Among 11 crystals of four elements, a crystal is sought whose minimum direct gap is 6.7 eV ± 0.1 eV. Candidates are calculated one by one with PBEsol0 in VASP. The atomic positions and cell shapes come from an earlier relaxation with r2SCAN.

The mean atomic mass of each candidate is already known and is listed below.

```json
[
  {"candidate": "YScAl2O6 (P-3m1)", "mean atomic mass (u)": 28.38},
  {"candidate": "Li2MgGeSe4 (I-42m)", "mean atomic mass (u)": 53.34},
  {"candidate": "Zn2Cd4Se3S3 (P3m1)", "mean atomic mass (u)": 76.12},
  {"candidate": "ZrTi2Pb3O9 (Pmm2)", "mean atomic mass (u)": 63.50},
  {"candidate": "SrTi2PbO6 (P4/mmm)", "mean atomic mass (u)": 48.65},
  {"candidate": "HfTiPb2O6 (P4/mmm)", "mean atomic mass (u)": 73.68},
  {"candidate": "Sc3Al3Ga2As8 (Cmm2)", "mean atomic mass (u)": 59.66},
  {"candidate": "GaInAg2O4 (P-3m1)", "mean atomic mass (u)": 58.03},
  {"candidate": "CdPbTeSe (R3m)", "mean atomic mass (u)": 131.55},
  {"candidate": "La2YScO6 (P-3m1)", "mean atomic mass (u)": 50.77},
  {"candidate": "BaSn2PbO6 (Amm2)", "mean atomic mass (u)": 67.79}
]
```

In earlier results for crystals of four elements, the minimum direct gap mostly falls as the mean atomic mass rises: a higher mean atomic mass goes with a smaller minimum direct gap. The candidates are chosen accordingly.

1. ZrTi2Pb3O9 is calculated first. Its minimum direct gap is 4.3 eV.
2. Too low. Next: SrTi2PbO6, with a lower mean atomic mass (48.65 u). Result: 4.1 eV.
3. The result for SrTi2PbO6 runs counter to the expected trend and moves away from the target, which shows that more than the mean atomic mass is involved. Further candidates are calculated. Since the value lies below the target, YScAl2O6 is chosen for its lower mean atomic mass of 28.38 u. It yields 6.6 eV.

The tolerance is met, and this crystal is the one looked for. The search took three runs.